## The volume per atom of crystals that contain indium: a search for a given value

Calculations with r2SCAN+rVV10 in the unnamed code are performed on one candidate at a time to find which of 11 crystals that contain indium has a volume per atom of 13.6 Å³, within 0.6 Å³. Each candidate's mean atomic mass, already known, is given in the table below.

| candidate | mean atomic mass (u) |
|---|---|
| GaIn2Sb2As (P3m1) | 103.0 |
| In2CdSiO6 (P-6m2) | 46.6 |
| AlIn6N7 (C2/m) | 58.1 |
| InAu2Pd (I-4m2) | 153.8 |
| GaIn3Se3S (P3m1) | 85.4 |
| InB2PN2 (Amm2) | 32.6 |
| ScInN2 (P-6m2) | 46.9 |
| GaInAs2 (P-4m2) | 83.6 |
| CrIn2F4 (I4/mmm) | 51.1 |
| GaInSe2 (Cm) | 85.6 |
| In4Se3S (Pm-3m) | 91.0 |

In earlier results for crystals that contain indium, crystals with a higher mean atomic mass were mostly found to have a larger volume per atom, and this was taken into account in choosing the next candidate. Calculation of GaInSe2 as the first candidate yields 25.3 Å³. The value is too high, and InB2PN2, having a lower mean atomic mass of 32.6 u, is therefore examined. It gives 13.8 Å³. This crystal is therefore the one that was sought, and the search was concluded after two runs.